## Finding the thickness of a film with (010) faces that gives Al3Cu (C2/m) the wanted work function

For Al3Cu (C2/m), the thickness of a film with (010) faces is varied until the work function is 4.008 eV within 0.020 eV. Each run is a PBE calculation in CP2K 2026.2. Structures were relaxed beforehand with PBEsol. Runs are possible only at 4.2, 5.6, 6.9 and 8.3 Å.

First run at 5.6 Å gives 4.319 eV.

The result lies above the target, so a second run at 6.9 Å is needed to find the direction. It gives 4.106 eV.

Moving further in the same direction, to 8.3 Å, gives 4.005 eV.

This is within the tolerance, so the search ends.